The question here is at which pressure the lattice parameter a of TaNbC2 (P-6) reaches 5.284 Å, within 0.005 Å. Calculations with RPBE in GPAW 26.7.0 are used to answer it. Only the settings 0, 2.5, 5, 7.5 and 10 GPa were available for the runs.

The first run, at 0 GPa, gives 5.329 Å.
It is known that pressure usually shortens the lattice parameters. With the present value too high, the next run therefore uses 2.5 GPa, which yields 5.304 Å.
Linear estimation from the last two runs gives about 4.5 GPa. Of the available settings, 5 GPa lies nearest, and it yields 5.282 Å.
With this value inside the tolerance, the search is complete after three runs.